I looked for a crystal among 8 films that contain germanium with an ionisation energy of 6.030 eV, within 0.200 eV, calculating the ionisation energy for one candidate at a time with revTPSS in VASP 6.6.1. I took the geometries from a prior relaxation with PBEsol.

Each candidate's band gap was already available from earlier calculations. I list them here.

| candidate | crystal structure | film | band gap (eV) |
|---|---|---|---|
| Si2GeN4(010) | P2_1/m | 4.5 Å | 0.853 |
| SiGeO4(110) | C222_1 | 5.0 Å | 4.551 |
| GeSnO4(100) | – | 10 Å, O at the surface | 0.798 |
| GeO2(0001) | P3_121 | 7.6 Å | 3.037 |
| Ge5Te2Se2S(010) | Cm | 8.0 Å | 0.533 |
| Sc2GeTe2Se2(100) | Imm2 | 8.4 Å | 0.417 |
| Ge2TeS(11-20) | R3m | 8.0 Å | 0.753 |
| GeSn2Te2Se(11-20) | P3m1 | 6.4 Å | 0.321 |

To choose among the candidates, I relied on earlier results for films that contain germanium: in these, the ionisation energy is mostly higher where the band gap is larger. The first candidate is SiGeO4(110), whose ionisation energy comes out as 8.488 eV. Because this is too high, I picked GeO2(0001) next, with a smaller band gap (3.037 eV). The calculation yields 8.268 eV. Since the result exceeds the target, the next candidate has a smaller band gap. I took Si2GeN4(010) (0.853 eV) and obtained 5.926 eV. With this result, the crystal meets the target value 6.030 eV, and no further candidates were needed.